The question here is at which biaxial strain in the (0001) plane the mean nearest-neighbour distance of CdTe (wurtzite) reaches 2.8804 Å, within 0.0005 Å. Calculations with PBE in CP2K are used to answer it. Calculations are available only at the following settings: 0, +1, +2 and +3 %.

At 0 %, the first run gives 2.8706 Å. With the result too low, we can rely on a simple physical fact: stretching a crystal usually moves its atoms apart. The setting that this suggests next is +1 %, and it gives 2.8783 Å. We are closer but not there yet, so the next run goes further, to +2 %. It yields 2.8805 Å. This is within the tolerance, so the search ends here after three runs.